Reaching a target lattice parameter a in HfTi2O6 (C222) by adjusting the pressure

The target is a lattice parameter a of 5.771 Å for HfTi2O6 (C222), with a tolerance of 0.006 Å. Runs with PBE in Quantum ESPRESSO 7.5 are made at different values of the pressure until it is met. The accessible settings are limited to 0, 1, 2 and 4 GPa.

Starting at 0 GPa, the calculation returns 5.816 Å. Because pressure usually shortens the lattice parameters, the search can respond to a value that is too high in a definite way. It continues with 1 GPa. That run gives 5.786 Å.

The value moved toward the target but did not reach it. A run further along, at 2 GPa, gives 5.754 Å. The settings 1 GPa and 2 GPa are neighbours, and their results enclose the target of 5.771 Å. Both fall outside the tolerance. Of the two, 1 GPa is closer, with 5.786 Å. The target would be reached at about 1.5 GPa on a straight line between them.